A defect formation energy of 7.519 eV, within 0.400 eV, is the target for a search among 10 strontium vacancies. The calculations use r2SCAN in VASP, one candidate after another.

The following table lists the outward shift of the neighbours for every candidate, taken from earlier calculations.

| candidate | crystal structure | defect | mean outward shift of neighbours (Å) |
|---|---|---|---|
| SrHfB2C2 | P-3m1 | Sr vacancy, cell of 23 atoms | 0.00 |
| BaSr2Ti3O9 | P-3m1 | Sr vacancy, cell of 29 atoms | 0.03 |
| SrCa3 | Cu3Au type | Sr vacancy, cell of 31 atoms | -0.04 |
| BaSrZrGeO6 | F-43m | Sr vacancy, cell of 39 atoms | 0.10 |
| SrYPb6 | Fm-3m | Sr vacancy, cell of 31 atoms | -0.15 |
| SrPd3O4 | Pm-3n | Sr vacancy, cell of 31 atoms | 0.02 |
| SrPtAs | P6_3/mmc | Sr vacancy, cell of 23 atoms | 0.00 |
| SrCuP | P6_3/mmc | Sr vacancy, cell of 23 atoms | -0.02 |
| SrPt2 | cubic Laves | Sr vacancy, cell of 23 atoms | -0.04 |
| CsSrCl3 | Cmcm | Sr vacancy, cell of 29 atoms | 0.40 |

The search is guided by a trend seen in earlier results for strontium vacancies: where the outward shift of the neighbours is larger, the defect formation energy is mostly higher as well. For the first candidate, the Sr vacancy in SrPtAs, the defect formation energy comes out as 4.513 eV. The result is too low. A crystal with a larger outward shift of the neighbours follows, the Sr vacancy in BaSrZrGeO6 at 0.10 Å, and gives 9.358 eV. The last two results, joined by a straight line, call for an outward shift of the neighbours near 0.06 Å. Among those left, the Sr vacancy in BaSr2Ti3O9 (0.03 Å) is closest. It gives 9.780 eV. The rule of thumb fails for the Sr vacancy in BaSr2Ti3O9, whose result moved away from the target. The outward shift of the neighbours does not settle the matter alone. Since the value lies above the target, the Sr vacancy in SrPd3O4 is chosen next for its smaller outward shift of the neighbours of 0.02 Å. It yields 7.433 eV. The result lies within the tolerance, so this crystal is the one sought. The search took four runs.